## Finding a chosen surface energy among films with (110) faces that contain copper

Among 13 films with (110) faces that contain copper, one is wanted with a surface energy of 1.663 J/m², give or take 0.030 J/m². The surface energy comes from EAM calculations in LAMMPS, run for one candidate at a time.

The mean nearest-neighbour distance of each candidate comes from earlier calculations and is collected in the following table.

| candidate | crystal structure | film | mean nearest-neighbour distance (Å) |
|---|---|---|---|
| CoNiCu2(110) | Pmmm | 6.1 Å | 2.493 |
| Al2Cu(110) | Pmmm | 8.7 Å | 2.597 |
| Co2Cu(110) | I4/mmm | 7.2 Å | 2.485 |
| NiCu3(110) | Pmmm | 6.1 Å | 2.499 |
| TiAlCu2(110) | P4mm | 10.3 Å | 2.578 |
| CoCu3(110) | Pmmm | 6.1 Å | 2.504 |
| NiCu2Pt(110) | Pmm2 | 8.5 Å | 2.503 |
| CoNi2Cu(110) | P4mm | 7.1 Å | 2.484 |
| CuAu(110) | P4/mmm | 6.0 Å | 2.626 |
| AlCu(110) | P4/mmm | 15.8 Å | 2.582 |
| NiCu(110) | P4/mmm | 7.0 Å | 2.498 |
| Zr2CuPt(110) | P4/mmm | 4.7 Å | 2.793 |
| CoCuAg2(110) | P4mm | 3.8 Å | 2.527 |

Earlier results for films with (110) faces that contain copper show that those with a larger mean nearest-neighbour distance mostly have a lower surface energy, which helps guide the choice. A first calculation for CuAu(110) yields a surface energy of 1.407 J/m². To bring the value up, a crystal with a smaller mean nearest-neighbour distance is needed. TiAlCu2(110), with a mean nearest-neighbour distance of 2.578 Å, gives 1.347 J/m². Against the rule of thumb, TiAlCu2(110) ends up further from the target. Clearly the mean nearest-neighbour distance is not the only thing that matters here, so the search continues. Since the result is below the target, a crystal with a smaller mean nearest-neighbour distance comes next. CoNiCu2(110), at 2.493 Å, gives 1.658 J/m². CoNiCu2(110) comes in at 1.658 J/m², which meets the target.